Target: a minimum direct gap of 3.36 eV within 0.01 eV for InAlN2 (R-3m). Variable: biaxial strain in the (0001) plane. Calculations: HSE06@PBE, GPAW 26.7.0. The geometries used here come from a relaxation with PBEsol. Restriction: the setting is limited to -0.5, 0, +0.5 and +1 %.

First result, at 0 %, is 3.52 eV. Since the value is too high and one run cannot show the direction, the next run is at -0.5 %. It gives 3.56 eV. Away from the target, so the direction is reversed. Run at +0.5 %: 3.46 eV. The last step went the right way but not far enough, so +1 %, further on, is next. It gives 3.35 eV. This is within the tolerance, and the search ends.